### Screening aluminium vacancies for a specified defect formation energy

This record addresses the following question: which of 14 aluminium vacancies has a defect formation energy of 3.90 eV, within 0.40 eV? The defect formation energy is calculated for one candidate at a time with SevenNet-l3i5 in SevenNet.

Earlier calculations give the following values of outward shift of the neighbours for the candidates.

<table>
<tr><th>candidate</th><th>crystal structure</th><th>defect</th><th>mean outward shift of neighbours (Å)</th></tr>
<tr><td>Al2SbP</td><td>P-4m2</td><td>Al vacancy, cell of 31 atoms</td><td>−0.2</td></tr>
<tr><td>Al7GaN8</td><td>Cm</td><td>Al vacancy (site 2 of 7), cell of 31 atoms</td><td>0.5</td></tr>
<tr><td>Al2In3P5</td><td>R3m</td><td>Al vacancy (site 1 of 2), cell of 29 atoms</td><td>−0.1</td></tr>
<tr><td>Ti2AlC</td><td>P6_3/mmc</td><td>Al vacancy, cell of 31 atoms</td><td>0.0</td></tr>
<tr><td>LuAl3O6</td><td>R3</td><td>Al vacancy (site 2 of 3), cell of 39 atoms</td><td>0.2</td></tr>
<tr><td>Sc2AlInO6</td><td>R3</td><td>Al vacancy, cell of 39 atoms</td><td>0.3</td></tr>
<tr><td>TiAlWC</td><td>P-6m2</td><td>Al vacancy (next to 6 Al and 6 W), cell of 31 atoms</td><td>0.0</td></tr>
<tr><td>Al2AsP</td><td>P3m1</td><td>Al vacancy (next to 3 As and 1 P), cell of 35 atoms</td><td>−0.3</td></tr>
<tr><td>Al5GaAs6</td><td>Pmm2</td><td>Al vacancy (site 2 of 3), cell of 23 atoms</td><td>−0.3</td></tr>
<tr><td>Al2GaSb3</td><td>P3m1</td><td>Al vacancy (site 1 of 2), cell of 23 atoms</td><td>−0.2</td></tr>
<tr><td>Al3Ga2InP6</td><td>P31m</td><td>Al vacancy, cell of 35 atoms</td><td>−0.2</td></tr>
<tr><td>Al2GaIn3As6</td><td>P3m1</td><td>Al vacancy (site 2 of 2), cell of 35 atoms</td><td>−0.5</td></tr>
<tr><td>Sc2AlGaO6</td><td>R3</td><td>Al vacancy, cell of 39 atoms</td><td>0.2</td></tr>
<tr><td>Al4SnO8</td><td>C2/m</td><td>Al vacancy (4-fold site), cell of 38 atoms</td><td>0.2</td></tr>
</table>

For aluminium vacancies, earlier results indicate that outward shift of the neighbours and defect formation energy mostly rise together. Candidates with a larger outward shift of the neighbours are therefore expected to have a higher defect formation energy.

For the Al vacancy in Al5GaAs6, the first crystal calculated, the defect formation energy is 2.56 eV. Too low, so the search moves to a larger outward shift of the neighbours. The Al vacancy in Al2SbP, with −0.2 Å, gives 1.86 eV. Against the guiding tendency, the value for the Al vacancy in Al2SbP is further from the target. The search continues, taking this into account, since the outward shift of the neighbours is not decisive on its own. Since the result is below target, the Al vacancy in Al2In3P5 is chosen for its larger outward shift of the neighbours of −0.1 Å. It gives 4.12 eV. This crystal is the one that was sought, and the search ends here.